**Searching among crystals of space group I-4m2 for a given effective hole mass**

This search looked for a crystal among 15 crystals of space group I-4m2 with an effective hole mass of 0.30 mₑ, within 0.02 mₑ. The effective hole mass was computed one candidate at a time, with PBE+D4 in CP2K. Earlier calculations had given the band gap for each candidate, as shown in the following table.

| candidate | band gap (eV) |
|---|---|
| Al3AsP2 | 1.531 |
| AlGa2As2P | 1.290 |
| MgZn2O3 | 1.362 |
| AlGa2Sb2P | 0.483 |
| MgZn2Se3 | 1.590 |
| Zn2HgSe2S | 0.389 |
| Zn8Te4Se3S | 0.898 |
| In5AsP4 | 0.334 |
| Al3SbAs2 | 1.199 |
| MgZn2S3 | 2.400 |
| Zn2CdSe2S | 1.049 |
| Zn8Te4SeS3 | 0.897 |
| MgZn2Se2S | 1.804 |
| K5BaSrSb3 | 0.520 |
| AlGa2SbAs2 | 0.317 |

Earlier results showed a trend for crystals of space group I-4m2: those with a larger band gap mostly had a larger effective hole mass. This guided which candidate was tried.

1. The first calculation was for Zn8Te4Se3S, and the result was 0.20 mₑ.
2. To bring the value up, a candidate with a larger band gap was needed. The choice was AlGa2As2P, at 1.290 eV, and its result was 0.17 mₑ.
3. For AlGa2As2P, the result went the wrong way, against the rule of thumb. The band gap was therefore not the whole story, and the search continued. Since the result was below the target, I moved to a larger band gap and took MgZn2Se2S (1.804 eV). This gave 0.34 mₑ.
4. A straight line through the last two results put the target at a band gap of about 1.683 eV. Of the remaining candidates, MgZn2Se3 came closest, with 1.590 eV, and it gave 0.30 mₑ.

This crystal was therefore the one sought, found after four runs.